Searching crystals that contain hafnium for a given mean nearest-neighbour distance

Of 11 crystals that contain hafnium, one is sought whose mean nearest-neighbour distance is 2.400 Å, within 0.030 Å. Runs use PBEsol in GPAW, one candidate after another.

Below are the candidates and their already known mean atomic mass.

```
candidate,structure,mean atomic mass (u)
ZrHfCo4Ge4,Cmmm,80
Hf2WSiO8,I-4m2,58
Zr2HfTiO8,I-42m,45
ZrHfSi3Ge,C2,71
HfWN2,P-3m1,98
Hf2TiVO8,Cm,49
ZrHfSiGe,P4/mmm,93
HfSi2O6,C222,37
Hf2TiGeO8,P2,50
Hf3Nb3C2N4,C2/m,75
HfSiGe2,R3m,88
```

For crystals that contain hafnium, earlier results link a higher mean atomic mass with a larger mean nearest-neighbour distance in most cases. That trend steers the choice of candidate.

The search starts with ZrHfSiGe, whose mean nearest-neighbour distance comes out at 2.679 Å. Above the target, so the search moves to a lower mean atomic mass. Hf3Nb3C2N4, with 75 u, gives 2.216 Å. Joining the last two points with a straight line gives a mean atomic mass near 82 u. ZrHfCo4Ge4, with 80 u, is nearest among the rest and gives 2.410 Å. ZrHfCo4Ge4 gives 2.410 Å, close enough to 2.400 Å, after three runs in all.